My question here is which of 12 crystals of space group P-3m1 reaches a Debye temperature of 192.33 K, with a tolerance of 10.00 K. I answered it by calculating candidates one after another with r2SCAN in VASP 6.6.1. I begin with the mean nearest-neighbour distance of the candidates, known from earlier calculations and given in the table below.

```
candidate	mean nearest-neighbour distance (Å)
AlGaCu2O4	1.88
Mg3Bi2	2.95
BaMg2Bi2	3.08
Bi2O3	2.37
Hf2TeN2	2.33
SrCd2Sb2	2.99
Al2InNi3	2.46
CaCd2Sb2	2.96
Ta2NbC3	2.23
MgCdS2	2.66
GaInCu2O4	1.91
SrCd2P2	2.74
```

In earlier results for crystals of space group P-3m1, the mean nearest-neighbour distance and the Debye temperature have mostly moved in opposite directions, a larger mean nearest-neighbour distance going with a lower Debye temperature. I follow this trend in picking the next candidate.

The search starts with CaCd2Sb2. Its Debye temperature is 209.94 K.

Too high. The next choice is therefore SrCd2Sb2, with a larger mean nearest-neighbour distance of 2.99 Å. Its result is 197.86 K.

The search is over: this is the crystal that meets the target of 192.33 K.